Which of 13 crystals that contain scandium has a minimum direct gap of 1.4 eV, give or take 0.2 eV? To answer this, we calculate the minimum direct gap of one candidate after another, using r2SCAN+D3(BJ) in GPAW.

The table below lists the formation energy of every candidate, taken from earlier calculations.

| candidate | structure | formation energy (eV/atom) |
|---|---|---|
| ScHO2 | R-3m | -2.7870 |
| ScAlCl6 | R3 | -2.1538 |
| ScSb3Te2Se4 | Cm | -0.6482 |
| ScCl3 | R-3 | -2.5050 |
| ScHO2 | Cmc2_1 | -2.8420 |
| ScHO2 | P2_1/m | -2.8292 |
| Sc2BiSbTe6 | Pm | -0.8090 |
| ScAlSe3 | P3m1 | -1.4751 |
| ScB7N8 | Cm | -1.1997 |
| ScHO2 | P6_3/mmc | -2.7848 |
| Sc6Te7Se2 | C2/m | -1.5156 |
| ScHO2 | Pnma | -2.8562 |
| Sc2Te2S | Cm | -1.5093 |

Since earlier results for crystals that contain scandium show that those with a higher formation energy mostly have a smaller minimum direct gap, we let the formation energy guide our choice. We begin the search with ScSb3Te2Se4, obtaining a minimum direct gap of 1.0 eV. The result lies below the target. Following the rule of thumb, we pick a crystal whose formation energy is lower, namely Sc2BiSbTe6 (-0.8090 eV/atom), and obtain 1.0 eV. Too low. A crystal with a lower formation energy should bring us closer, so we try ScB7N8 with -1.1997 eV/atom, which gives 1.4 eV. This crystal is therefore the one we were looking for, and the search ends here.